Search among films with (11-20) faces for a target ionisation energy

Objective: identify which of 12 films with (11-20) faces has an ionisation energy of 6.095 eV, within 0.070 eV. The ionisation energy is calculated for one candidate at a time with PBE+D4 in CP2K. Prior to these calculations, all structures were relaxed with PBEsol.

The candidates and their band gap, as obtained in earlier calculations:

| candidate | crystal structure | film | band gap (eV) |
|---|---|---|---|
| GaIn4As5(11-20) | R3m | 8.5 Å | 0.96 |
| GaInSb2(11-20) | R3m | 8.9 Å | 0.67 |
| MgZnSe2(11-20) | P3m1 | 6.1 Å | 2.51 |
| Al3Ga2SbAs4(11-20) | R3m | 8.1 Å | 0.90 |
| GaAs(11-20) | wurtzite | 6.0 Å | 0.87 |
| Zn2SeS(11-20) | P3m1 | 5.8 Å | 2.60 |
| CaSb2O6(11-20) | P-31m | 5.3 Å | 1.75 |
| CdZnS2(11-20) | P3m1 | 3.9 Å | 2.76 |
| BaCa2S3(11-20) | P-3m1 | 8.3 Å | 2.17 |
| GaAlN2(11-20) | P3m1 | 6.3 Å | 2.30 |
| AlInTeC(11-20) | R3m | 3.6 Å | 0.97 |
| Ga2AsP(11-20) | P3m1 | 3.9 Å | 1.89 |

Earlier results for films with (11-20) faces show that those with a larger band gap mostly have a higher ionisation energy. This guides the choice of candidates. The first candidate is BaCa2S3(11-20). Its ionisation energy is 4.266 eV. Below target. Selecting a larger band gap: CdZnS2(11-20), band gap 2.76 eV, result 6.280 eV. The two most recent results, on a straight line, reach the target at a band gap of approximately 2.71 eV. Calculated next: Zn2SeS(11-20) (2.60 eV), with 6.059 eV. The search is complete: the crystal sought has been identified after three runs.